Electron affinity as a selection criterion for films with (001) faces that contain oxygen

This section describes a search among 14 films with (001) faces that contain oxygen for an electron affinity of 2.021 eV, with a tolerance of 0.200 eV. Calculations are performed with LDA in Quantum ESPRESSO 7.5, one candidate at a time.

Below, each candidate is listed with its band gap from earlier calculations.

```
candidate	crystal structure	film	band gap (eV)
ZrO2(001)	P2_1/c	5.2 Å	3.91
LaTaO4(001)	P2_1/c	3.8 Å	4.28
AlGaO3(001)	C2/m	22.0 Å	1.69
MgCdO2(001)	–	8 Å, Cd at the surface	0.17
ZrSO(001)	P2_13	8.5 Å	1.91
AgTcO4(001)	I4_1/a	8.3 Å	1.01
MgZnO2(001)	–	8 Å, Zn at the surface	1.49
Hf3TiO8(001)	Immm	10.0 Å	1.56
Ti3S2O4(001)	–	9 Å, S at the surface	0.47
LaYO3(001)	C2/m	5.7 Å	3.34
Al2O3(001)	C2/m	10.9 Å	2.90
Ti3O5(001)	Cmcm	4.9 Å	0.71
Mg4ZnO5(001)	Immm	22.1 Å	2.04
CaMoO4(001)	I4_1/a	11.1 Å	3.30
```

For films with (001) faces that contain oxygen, it is known from earlier results that a larger band gap is mostly accompanied by a smaller electron affinity. This trend is used to select the next candidate. A first calculation is made for ZrSO(001), yielding 3.101 eV. The last result exceeds the target. A candidate with a larger band gap is therefore calculated: Al2O3(001) (2.90 eV), which yields 3.994 eV. The calculation of Al2O3(001) does not follow the rule of thumb, as the result moved away from the target. Other factors besides the band gap are thus involved, and the search continues. A larger band gap is sought in the next candidate because the last result lies above the target. This leads to LaTaO4(001), with 4.28 eV, which gives 1.929 eV. With this result inside the tolerance, the crystal is identified as the one sought, after three runs.